# Matching the band gap of SnO2 (Pbcn) to a goal through the share of Sn replaced by Hf

We want to find the share of Sn replaced by Hf at which SnO2 (Pbcn) has a band gap of 2.982 eV, give or take 0.200 eV. To find it, we run PBEsol calculations in CP2K 2026.2. The crystal structures had been relaxed beforehand with r2SCAN. The available settings are limited to 0, 25, 50, 75 and 100 %.

Starting at 0 %, the result is 1.270 eV. The first run already used a setting at one end of the range, and its result came out too low. That leaves only the settings on one side, so the next run uses 25 %, which gives 2.271 eV. From a straight line through the previous two runs, the estimate is about 43 %. The next run is at 50 %, as near to it as we can get, giving 3.024 eV. The result is close enough to the target, so we are done after three runs.

The table below lists all the runs described above, in the order in which they were made.

```json
[
  {"share replaced (%)": 0, "band gap (eV)": 1.270},
  {"share replaced (%)": 25, "band gap (eV)": 2.271},
  {"share replaced (%)": 50, "band gap (eV)": 3.024}
]
```